## Searching films with (11-20) faces that contain arsenic for a target ionisation energy

Which of 10 films with (11-20) faces that contain arsenic has an ionisation energy of 4.930 eV, within 0.020 eV? The ionisation energy is calculated for one candidate at a time with PBE in GPAW 26.7.0. Before these calculations, the structures were relaxed with PBEsol. Each candidate's band gap is already available from earlier calculations, as shown here.

```json
[
  {"candidate": "LiZnSnAs2(11-20)", "crystal structure": "–", "film": "8 Å, Zn at the surface", "band gap (eV)": 0.219},
  {"candidate": "In3SbAs2(11-20)", "crystal structure": "P3m1", "film": "6.6 Å", "band gap (eV)": 0.358},
  {"candidate": "AlIn2Sb2As(11-20)", "crystal structure": "P3m1", "film": "6.6 Å", "band gap (eV)": 0.194},
  {"candidate": "AsP(11-20)", "crystal structure": "R3m", "film": "5.4 Å", "band gap (eV)": 0.308},
  {"candidate": "GaTlAsP(11-20)", "crystal structure": "P3m1", "film": "6.1 Å", "band gap (eV)": 0.487},
  {"candidate": "GaIn2As3(11-20)", "crystal structure": "P3m1", "film": "8.4 Å", "band gap (eV)": 0.994},
  {"candidate": "Ga2SbAs(11-20)", "crystal structure": "R3m", "film": "10.4 Å", "band gap (eV)": 0.506},
  {"candidate": "AlGaAsN(11-20)", "crystal structure": "P3m1", "film": "7.1 Å", "band gap (eV)": 0.567},
  {"candidate": "B2SbAs(11-20)", "crystal structure": "R3m", "film": "3.5 Å", "band gap (eV)": 1.022},
  {"candidate": "Ga3AsP2(11-20)", "crystal structure": "P3m1", "film": "3.9 Å", "band gap (eV)": 1.769}
]
```

In earlier results on films with (11-20) faces that contain arsenic, the ionisation energy was mostly higher for those with a larger band gap. This trend guides the choice.

The first calculation, for AlGaAsN(11-20), gives an ionisation energy of 4.865 eV. Since the value falls short of the target, we pick B2SbAs(11-20), with a larger band gap of 1.022 eV. Its result is 5.108 eV. This is too high, so the next candidate has a smaller band gap: GaIn2As3(11-20), at 0.994 eV. It gives 4.926 eV. The result meets the target, so this crystal ends the search.